The aim is to find which of 11 films with (010) faces has an ionisation energy of 4.296 eV, within 0.100 eV. The ionisation energy is calculated for one candidate at a time with PBEsol in GPAW.

Values of the band gap from earlier calculations are available for the candidates and are summarised below.

| candidate | crystal structure | film | band gap (eV) |
|---|---|---|---|
| Si3Sn(010) | Fmm2 | 14.4 Å, H-capped | 0.418 |
| SnSiO4(010) | P2_1/c | 9.1 Å | 1.977 |
| TiO2(010) | Pnma | 3.7 Å | 3.559 |
| SrCl2(010) | – | 13 Å, Cl at the surface | 5.029 |
| Li2TiO3(010) | Immm | 5.9 Å | 1.050 |
| Al3SbAs2(010) | Imm2 | 18.6 Å | 0.475 |
| Al4AsP3(010) | Cm | 7.8 Å | 1.219 |
| HfTiO4(010) | Pc | 14.2 Å | 2.713 |
| SrCaH4(010) | Pmc2_1 | 20.8 Å | 2.773 |
| SiSn(010) | Amm2 | 12.7 Å, H-capped | 0.847 |
| Ag2S(010) | Cmcm | 6.9 Å | 1.532 |

The choice was guided by earlier results for films with (010) faces, in which a larger band gap mostly comes with a higher ionisation energy. Starting with HfTiO4(010), the calculated ionisation energy is 7.543 eV. Because the result is too high, Si3Sn(010) is calculated next, as its band gap of 0.418 eV is smaller. It gives 4.352 eV. Since the result agrees with 4.296 eV, this crystal is the one that was looked for.